# Finding the share of Zr replaced by Hf at which Zr (P6/mmm) reaches a given density

Exercise: at which share of Zr replaced by Hf does the density of Zr (P6/mmm) reach 6.942 g/cm³, within 0.400 g/cm³? We answer this with PBEsol calculations in VASP. Consider only 0, 16.7, 50, 83.3 and 100 %, since runs at any other setting are not possible here.

The first run, at 16.7 %, gives 7.975 g/cm³. The result exceeds the target. With only one run the direction is unknown, so we calculate at 83.3 % as well and obtain 12.707 g/cm³.

A linear estimate based on the last two runs gives about 2 %. At 0 %, the nearest available setting, the result is 6.814 g/cm³. Since this agrees with the target 6.942 g/cm³ within the tolerance, the search stops here.